The aim is a mean nearest-neighbour distance of 3.0800 Å for GeSb4Te7 (P-3m1), within 0.0010 Å, by changing the biaxial strain in the (0001) plane. Each setting was calculated with rVV10, using VASP. One thing to be aware of is that the setting cannot be varied freely. Runs are possible at -2.4, -1.6, -0.8 and 0 % and at no other values.

The first run, at -0.8 %, gives 3.0709 Å.

The current result is too low, and stretching a crystal usually moves its atoms apart. Putting those two together, the next setting to try was 0 %. It gave 3.0799 Å.

That is within the tolerance, so the search stops here.